Calculations with PBE in VASP 6.6.1 are used to identify the strain along [0001] under uniaxial stress that brings the volume per atom of Tl (hcp) to 31.631 Å³, within 0.010 Å³. For this purpose, computations are limited to the values -1, -0.5, 0, +0.5 and +1 %.

A first calculation is carried out at 0 % and returns 31.505 Å³. The result so far is too low. The relation that stretching a crystal usually gives it more volume determines the side on which the search continues, and the calculation at +0.5 % yields 31.567 Å³.

A linear estimate based on the last two results places the target near +1.02 %. The run is therefore made at +1 %, the closest available setting, and yields 31.631 Å³. This value lies within the tolerance, and the search concludes.